### Screening crystals of space group R3 by band gap

The goal is a crystal with a band gap of 2.933 eV, within 0.200 eV. The candidates are 14 crystals of space group R3. We compute them one after another with AM05 in VASP.

The following table lists the mean nearest-neighbour distance of every candidate from earlier calculations.

| candidate | mean nearest-neighbour distance (Å) |
|---|---|
| SrSiP | 2.616 |
| YAlIn2O6 | 2.011 |
| NaNb2AgO6 | 1.994 |
| Li7TaO6 | 1.932 |
| ScAlGa2O6 | 1.927 |
| Li2VBiO6 | 1.924 |
| NaLiVBiO6 | 1.938 |
| HfZn2GeO6 | 1.951 |
| NaNb2CuO6 | 1.955 |
| Na2VBiO6 | 2.001 |
| Sc2AlInO6 | 1.981 |
| Li2HfMoO6 | 1.936 |
| SrSiSb | 2.764 |
| LaAlGa2O6 | 1.974 |

Among crystals of space group R3, those with a larger mean nearest-neighbour distance mostly have a smaller band gap, according to earlier results. The search uses this trend.

We start with ScAlGa2O6, which gives 3.745 eV. The result is too high. We therefore pick a crystal with a larger mean nearest-neighbour distance: Na2VBiO6, at 2.001 Å. It gives 1.123 eV. We draw a straight line through the last two results. It places the target near a mean nearest-neighbour distance of 1.950 Å. The nearest remaining candidate, HfZn2GeO6 at 1.951 Å, gives 2.825 eV. This lies within the tolerance, so this crystal is the one looked for.